**Finding the strain along [001] under uniaxial stress that gives CuSnO2 (P4mm) a set Fermi velocity**

Task: find the strain along [001] under uniaxial stress at which the Fermi velocity of CuSnO2 (P4mm) reaches 3.29 ×10⁵ m/s within 0.01 ×10⁵ m/s, using LDA calculations in PySCF 2.15.1. The geometries come from an earlier relaxation with PBE+D3(BJ). Runs can be made at 0, +1.5, +3 and +4.5 % only.

A first run at +1.5 % yields 3.31 ×10⁵ m/s.

This is too high. To find the direction, a second run at 0 % gives 3.29 ×10⁵ m/s.

The target of 3.29 ×10⁵ m/s is met within the tolerance, and the search stops here.